For CaZn2Sb2 (P-3m1), the pressure is sought at which the mean nearest-neighbour distance equals 2.7790 Å, with a tolerance of 0.0010 Å. The values are obtained from calculations with r2SCAN in the unnamed plane-wave code. Only the settings 0, 0.5, 1 and 1.5 GPa are accessible to calculation.

The starting point is 0 GPa, which gives 2.7940 Å. The result so far is too high. The relation that pressure usually brings the atoms closer together determines the side on which the search continues, and the calculation at 0.5 GPa yields 2.7863 Å. The last two runs, joined by a straight line, indicate the target at roughly 0.97 GPa. The closest setting that can be used is 1 GPa, where the result is 2.7788 Å. The result is therefore close enough to the target of 2.7790 Å, and the search ends after three runs.